Matching a target volume per atom within a set of crystals of space group P4mm that contain platinum

Objective: one of 12 crystals of space group P4mm that contain platinum with a volume per atom of 13.5 Å³, to within 0.1 Å³. Method: r2SCAN in the unnamed code, one candidate per run. The candidates and their known mean atomic mass:

```
candidate    mean atomic mass (u)
Fe5Co2Ni2Pt                    71
Al3NiPtRh                      73
Al3PtRhRu                      80
PtRhMo2                       122
Hf2Pt3Ir3B2                   154
Mn3Co3Pt2                      91
Ti2Pt3Ir3B2                   128
Al3CoNiPt                      66
Zr2Pt3Ir3B2                   137
Al6Ni2PtRh3                    65
TiCuPtW                       123
NbCuPtRu                      113
```

Among crystals of space group P4mm that contain platinum, previous calculations indicate that those with a higher mean atomic mass mostly have a larger volume per atom, which is used to select the next candidate. The search starts with Hf2Pt3Ir3B2: 14.8 Å³. The next candidate, NbCuPtRu, has a lower mean atomic mass of 113 u, chosen because the last result was too high. Its result is 14.7 Å³. Since the result is too high, the next candidate has a lower mean atomic mass. Al3PtRhRu, with 80 u, gives 13.5 Å³. This crystal meets the criterion. The search ends after three runs.